For Al2CuAg (R3m), we look for the biaxial strain in the (11-20) plane that gives a density of 6.19 g/cm³ (within 0.01 g/cm³). Calculations with PET-MAD-S 1.6 in UPET 0.3.1 will tell us. The answer must come from the settings we can actually run. Those are -2, -1, 0, +1 and +2 %, and only those.

We start at +1 %. The result is 6.13 g/cm³. Physics tells us that stretching a crystal usually lowers its density. The value is too low, so we step to 0 %. The result is 6.19 g/cm³. This is close enough to the target of 6.19 g/cm³. We stop here.